Searching crystals of space group C2/m for a target minimum direct gap

Candidates from a set of 10 crystals of space group C2/m are calculated one at a time with r2SCAN in VASP, until one shows a minimum direct gap of 1.086 eV within 0.060 eV. All crystal structures are relaxed beforehand with r2SCAN+D3(BJ).

The table collects the mean atomic mass of the candidates, which we know before starting.

```
candidate  mean atomic mass (u)
GaSe                      74.35
InSe                      96.90
TiSn2S6                   53.07
GaB3N4                    19.77
Sn3Se4S2                  81.79
AsPTe3                    97.74
ZrHf4Se10                106.33
GeP                       51.80
AlSe                      52.98
ZrMo2O8                   37.37
```

Among crystals of space group C2/m, a higher mean atomic mass mostly goes with a smaller minimum direct gap in earlier results. We use this trend to choose the next candidate.

1. For GaSe, the first candidate, we obtain a minimum direct gap of 1.832 eV.
2. The value exceeds the target, and we choose AsPTe3, whose mean atomic mass is higher at 97.74 u. It gives 0.631 eV.
3. The straight line through the last two results meets the target at a mean atomic mass of about 88.88 u, so Sn3Se4S2, with 81.79 u, comes next. It gives 1.132 eV.

With this result, the search finds the crystal that matches the target of 1.086 eV.